# Tuning the phonon-limited electron mobility at 300 K in the strained plane of AlN (wurtzite) by biaxial strain in the (11-20) plane

Which biaxial strain in the (11-20) plane gives AlN (wurtzite) a phonon-limited electron mobility at 300 K in the strained plane of 712 cm²/(V s), to within 10 cm²/(V s)? Calculations with r2SCAN in VASP are used to find out. Mobilities combine HSE06 bands (VASP) with GGA electron–phonon couplings (Quantum ESPRESSO). Consider only -2.4, -1.6, -0.8 and 0 %, since runs at any other setting are not possible here.

Start with -1.6 %. The result is 622 cm²/(V s).

The result falls short of the target. With only one run the direction is unknown, so we calculate at -2.4 % as well and obtain 554 cm²/(V s).

A straight line through the last two runs reaches the target at about -0.54 %. The nearest available setting is -0.8 %, which gives 705 cm²/(V s).

Since this agrees with the target 712 cm²/(V s) within the tolerance, the search stops here.